Matching a target minimum direct gap within crystals that contain phosphorus

This report follows a search among 10 crystals that contain phosphorus. The target is a minimum direct gap of 2.724 eV within 0.200 eV, and we calculate each candidate with PBE0@PBE in GPAW 26.7.0. The crystal structures come from an earlier relaxation with PBEsol.

Below, we list the mean atomic mass of each candidate, available before the search.

```
candidate	mean atomic mass (u)
GaBP2 (P-4m2)	35.6
Mg2PCl (P-6m2)	28.8
In7As3P4 (Cm)	82.3
Al2SbP (R3m)	51.7
Al4As3P (Amm2)	45.5
AlP (wurtzite)	29.0
Ga3SbP2 (I-4m2)	65.5
LiCdPO4 (Pnma)	30.6
BPO4 (P1)	17.6
Al2AsP (R3m)	40.0
```

The search relies on earlier results for crystals that contain phosphorus, in which a higher mean atomic mass mostly comes with a smaller minimum direct gap.

The search begins with AlP. Its minimum direct gap is 3.884 eV. We are above the target and move to a higher mean atomic mass: Al2AsP, at 40.0 u, yields 3.623 eV. The linear estimate through the last two points is a mean atomic mass of 77.9 u. The nearest candidate still open is In7As3P4, with 82.3 u. The result is 1.471 eV. A linear estimate from the last two results suggests a mean atomic mass of roughly 57.7 u. The closest remaining candidate is Al2SbP, with 51.7 u, whose calculation yielded 1.673 eV. We are below the target and move to a lower mean atomic mass: Al4As3P, at 45.5 u, yields 2.690 eV. With this result the crystal matches 2.724 eV, and the search stops after five runs.